Which of 11 crystals with the wurtzite structure has a maximum zone-centre phonon frequency without LO shift of 279.1 cm⁻¹, to within 10.0 cm⁻¹? To find out, the maximum zone-centre phonon frequency without LO shift is calculated for one candidate at a time with SevenNet-0 in SevenNet.

The volume per atom of every candidate is known from earlier calculations and is listed here.

```
candidate,volume per atom (Å³)
CdSe,29.973
MnO,14.074
ZnTe,29.591
InP,26.352
ZnSe,23.700
GaN,11.747
GaSb,30.021
InAs,29.634
GaAs,23.806
ZnO,12.411
MgSe,27.023
```

Among crystals with the wurtzite structure, a larger volume per atom has usually gone together with a lower maximum zone-centre phonon frequency without LO shift. That pattern steers the search.

For InP, the first crystal calculated, the maximum zone-centre phonon frequency without LO shift is 312.9 cm⁻¹. The last result is too high. Going to a larger volume per atom means MgSe, with 27.023 Å³, and its result is 280.8 cm⁻¹. The search ends with MgSe, which gives 280.8 cm⁻¹ and so meets the target, after two runs.